To find which of 9 films that contain aluminium has an ionisation energy of 4.45 eV within 0.07 eV, I calculated the ionisation energy for one candidate at a time with r2SCAN in the unnamed code. From earlier calculations we already know the band gap of each candidate:

```
candidate             crystal structure    film  band gap (eV)
SrAlGaS4(101)                    P4/nbm   9.2 Å            3.0
ZnAlNO(100)                      Pca2_1  13.7 Å            2.2
NbAlO4(010)                        Pbcn  11.3 Å            3.2
AlSiP3(001)                        Pnma  12.1 Å            0.7
Al3InN4(11-20)                     P3m1   6.4 Å            1.8
AlInCu2O4(11-20)                  P-3m1   4.7 Å            0.6
Al3In3SbAs3P2(10-10)               P31m  12.4 Å            1.5
Sc3AlN4(11-20)                     R-3m   7.7 Å            0.6
Al2InN3(11-20)                     P3m1   9.8 Å            1.5
```

Looking at earlier results for films that contain aluminium, the ones with a larger band gap mostly show a higher ionisation energy, so the band gap serves as a guide in the choice.

For NbAlO4(010), the first one tried, the ionisation energy is 7.10 eV. We are above the target, so I chose AlInCu2O4(11-20), which has a smaller band gap (0.6 eV). The calculation gives 4.49 eV. So this crystal is the one, found after two runs.